Among 12 crystals that contain tin, we search for one with a maximum zone-centre phonon frequency without LO shift of 126 cm⁻¹ within 20 cm⁻¹. Candidates are computed one by one using rev-vdW-DF2 in Quantum ESPRESSO. From earlier calculations, the mean nearest-neighbour distance of every candidate is already known and is given in the following table.

```json
[
  {"candidate": "SnS", "structure": "P4/nmm", "mean nearest-neighbour distance (Å)": 2.7420},
  {"candidate": "MgSnS2", "structure": "P4mm", "mean nearest-neighbour distance (Å)": 2.5531},
  {"candidate": "GeSnO2", "structure": "P4/nmm", "mean nearest-neighbour distance (Å)": 2.1653},
  {"candidate": "SnSe", "structure": "Pnma", "mean nearest-neighbour distance (Å)": 2.7758},
  {"candidate": "SiSnC2", "structure": "P-6m2", "mean nearest-neighbour distance (Å)": 1.9563},
  {"candidate": "SnS", "structure": "Cmcm", "mean nearest-neighbour distance (Å)": 2.6022},
  {"candidate": "GeSn2Se6", "structure": "P-31m", "mean nearest-neighbour distance (Å)": 2.6405},
  {"candidate": "SnPbO2", "structure": "P4mm", "mean nearest-neighbour distance (Å)": 2.2586},
  {"candidate": "SnSe", "structure": "P4/nmm", "mean nearest-neighbour distance (Å)": 2.8897},
  {"candidate": "ZnSnO2", "structure": "P4mm", "mean nearest-neighbour distance (Å)": 2.0717},
  {"candidate": "SnC", "structure": "P6_3/mmc", "mean nearest-neighbour distance (Å)": 2.0744},
  {"candidate": "PtSnSe2S2", "structure": "Cm", "mean nearest-neighbour distance (Å)": 2.4907}
]
```

Earlier results for crystals that contain tin indicate that those with a larger mean nearest-neighbour distance mostly have a lower maximum zone-centre phonon frequency without LO shift, which is used to guide the search. The first candidate, SnSe (Pnma), gives a maximum zone-centre phonon frequency without LO shift of 178 cm⁻¹. A larger mean nearest-neighbour distance is needed, and SnSe (P4/nmm) (2.8897 Å) is calculated next, returning 127 cm⁻¹. The result matches the target of 126 cm⁻¹, so this crystal is the one sought.